### A crystal with a chosen Fermi velocity from among crystals of space group P3m1

Using the unnamed code with r2SCAN, we calculate the Fermi velocity of 11 crystals of space group P3m1, one at a time, until one reaches 4.144 ×10⁵ m/s within 0.080 ×10⁵ m/s. Each candidate's mean atomic mass is already available, as shown below.

| candidate | mean atomic mass (u) |
|---|---|
| AlWN2 | 59.71 |
| RuMoSiC | 59.28 |
| CdNiO2 | 50.78 |
| CuAgRu | 90.83 |
| ZrHfAsC | 89.16 |
| TiTaC | 80.28 |
| TiCu | 55.71 |
| NbVB | 51.55 |
| WMoN2 | 76.95 |
| CaGeCO | 35.18 |
| InCuAuSn | 123.51 |

In earlier results for crystals of space group P3m1, candidates with a higher mean atomic mass were mostly those with a higher Fermi velocity. This informs which one we try next.

Starting with WMoN2, we obtain a Fermi velocity of 3.787 ×10⁵ m/s. Since the value falls short, we try TiTaC, whose mean atomic mass is higher at 80.28 u. It gives 2.875 ×10⁵ m/s. The result for TiTaC moved away from the target, against the rule of thumb, so the mean atomic mass is not all that counts. We continue the search. Since the value falls short, we try CuAgRu, whose mean atomic mass is higher at 90.83 u. It gives 4.116 ×10⁵ m/s. This crystal is the one we were looking for, and the search ends here after three runs.